Here the question is which of 12 silver-doped crystals gives a change in volume per atom of 1.252 %. A deviation of 0.200 % is allowed. The change in volume per atom is calculated candidate by candidate, using PET-OMat-S in UPET. Earlier calculations give the distance to the site's neighbours of each candidate. The table lists them.

```
candidate	crystal structure	defect	mean distance to neighbours (Å)
AlPt	P2_13	Ag-doped, cell of 32 atoms	2.70
La2CuO4	Cmce	Ag-doped, cell of 28 atoms	2.14
CoNi3Si8	Cmmm	Ag-doped, cell of 24 atoms	2.51
MnNi9Pt2	Cmmm	Ag-doped, cell of 24 atoms	2.60
RuO2	P4_2/mnm	Ag-doped, cell of 24 atoms	2.19
ZnS	R3m	Ag-doped, cell of 32 atoms	2.48
ZnO	zinc blende	Ag-doped, cell of 32 atoms	2.27
Co3NiSi8	Pm-3m	Ag-doped, cell of 48 atoms	2.51
Hg2Pt	P4/mmm	Ag-doped, cell of 24 atoms	2.90
SrMg2Sb2	P-3m1	Ag-doped, cell of 30 atoms	2.93
MgSe	zinc blende	Ag-doped, cell of 54 atoms	2.67
LiPt7	Fm-3m	Ag-doped, cell of 32 atoms	2.80
```

Among silver-doped crystals, a larger distance to the site's neighbours mostly goes with a smaller change in volume per atom. Earlier results show this. We use it to pick the next candidate.

1. The search begins with Ag-doped MnNi9Pt2. The change in volume per atom is 0.455 %.
2. Too low. The next candidate needs a smaller distance to the site's neighbours. That is Ag-doped ZnS, at 2.48 Å. Its result is 1.196 %.

This crystal meets the target of 1.252 %. The search is complete.